This page records a search for the strain along [010] under uniaxial stress at which the uniaxial stress of TiMoN (Imma) comes to 1.68 GPa, with a tolerance of 0.30 GPa. All runs use PET-OMAD-S in UPET 0.3.1. Any answer must be taken from the settings that can actually be run, which are -1, -0.5, +0.5 and +1 %.

We start at -0.5 %, which gives -1.67 GPa. The value so far is too low. Since more stretching needs more tensile stress, the next run moves to +1 %, which gives 3.15 GPa. On a straight line through the two most recent points, the target would be met at about +0.54 %. The closest available setting, +0.5 %, gives 1.60 GPa. That is within the tolerance, and the search is complete.